To find a crystal with an effective electron mass of 0.95 mₑ (tolerance 0.03 mₑ) among 9 crystals of space group P3m1, we calculated candidates individually with PBEsol in GPAW. Prior to these calculations, all structures were relaxed with PBE. Earlier calculations provide the band gap for every candidate, as given below.

```json
[
  {"candidate": "ZrHfSnO6", "band gap (eV)": 2.41},
  {"candidate": "ZnCdHgS3", "band gap (eV)": 0.34},
  {"candidate": "Zn3PbTe4", "band gap (eV)": 0.73},
  {"candidate": "Na3BiSbCl9", "band gap (eV)": 2.43},
  {"candidate": "CsAu3PCl", "band gap (eV)": 0.54},
  {"candidate": "ScGaN2", "band gap (eV)": 2.03},
  {"candidate": "Tl3BiSbCl9", "band gap (eV)": 2.51},
  {"candidate": "MgZn3Se4", "band gap (eV)": 1.23},
  {"candidate": "MgZnCdTe3", "band gap (eV)": 0.90}
]
```

Among crystals of space group P3m1, a larger band gap has mostly gone with a larger effective electron mass in earlier results. The search was guided by this relation. Starting with ZnCdHgS3, we obtain an effective electron mass of 0.06 mₑ. The result falls short of the target. Moving to a larger band gap, we calculated Tl3BiSbCl9 (2.51 eV) and obtained 0.94 mₑ. This crystal is therefore the one sought, and the search ended after two runs.